The question is which of 10 crystals of space group Pmc2_1 has a minimum direct gap of 0.992 eV, within 0.050 eV. The minimum direct gap is calculated with LDA in SIESTA 5.4.2, one candidate after the other. The table lists the volume per atom of each candidate from earlier calculations.

\begin{tabular}{lr}
\hline
candidate & volume per atom (Å³) \\
\hline
CdTiO3 & 10.652 \\
LiHS & 14.477 \\
MgCdTe2 & 33.037 \\
InAlN2 & 12.485 \\
ZnCdTe2 & 30.408 \\
LiTeH & 21.112 \\
AgHS & 15.615 \\
InAlSb2 & 31.186 \\
AlInP2 & 22.498 \\
W2TeSe3 & 20.938 \\
\hline
\end{tabular}

In earlier results for crystals of space group Pmc2_1, the volume per atom and the minimum direct gap mostly move in opposite directions. A larger volume per atom points to a smaller minimum direct gap. This guides the search.

Candidate 1 is CdTiO3, with a result of 2.242 eV. The result is above the target. Next is AlInP2, whose volume per atom is larger, at 22.498 Å³. It gives 1.595 eV. This is too high. So a crystal with a larger volume per atom is next: ZnCdTe2, with 30.408 Å³. It gives 0.957 eV. This is the crystal the search looked for.